## Target maximum gap near the Fermi level among point defects in crystals that contain aluminium

Which of 17 point defects in crystals that contain aluminium has a maximum gap near the Fermi level of 2.09 eV, within 0.10 eV? The maximum gap near the Fermi level is calculated with PBEsol in VASP, one candidate at a time. Known distances to the site's neighbours of the candidates, from earlier calculations:

\begin{tabular}{lrrr}
\hline
candidate & crystal structure & defect & mean distance to neighbours (Å) \\
\hline
MgZnAl4O8 & F-43m & 12.5\% N & 1.955 \\
AlGaInAs3 & Pmm2 & 12.5\% Zn & 2.440 \\
AlF3 & ReO3 type & 11.1\% Zn & 1.935 \\
MgAl2C2 & P-3m1 & 16.7\% P & 2.387 \\
AlInAs2 & P-4m2 & 12.5\% Cd, +2.4\% biaxial strain in the (001) plane & 2.620 \\
Al4GaSb5 & Imm2 & Si-doped, cell of 30 atoms & 2.438 \\
Al3InO6 & R3 & Er-doped, cell of 40 atoms & 2.244 \\
MgAl2O4 & R3m & 12.5\% Ge & 2.059 \\
ScAlN2 & R-3m & S-doped, cell of 28 atoms & 2.357 \\
Al3Ga2InAs6 & Pm & Zn-doped, cell of 24 atoms & 2.448 \\
Sr2TaAlO6 & C2/m & Pb-doped, cell of 40 atoms & 2.183 \\
ScAlIn2O6 & R3 & Pb-doped, cell of 40 atoms & 2.311 \\
AlGa5N6 & P3m1 & 6.67\% Si & 1.783 \\
AlGaSbAs & R3m & Se-doped, cell of 28 atoms & 2.556 \\
GaAl3N4 & Pm & 16.7\% Sc & 2.036 \\
AlBiO3 & R3c & Ge-doped, cell of 40 atoms & 2.221 \\
CaLaAlO4 & I4mm & Zn-doped, cell of 35 atoms & 1.951 \\
\hline
\end{tabular}

Earlier results for point defects in crystals that contain aluminium show that those with a larger distance to the site's neighbours mostly have a smaller maximum gap near the Fermi level. This guides the choice.

Start with Zn-doped Al3Ga2InAs6: 0.75 eV. Below the target, so a smaller distance to the site's neighbours is needed: Er-doped Al3InO6, at 2.244 Å, gives 2.03 eV. This crystal is therefore the answer, found after two runs.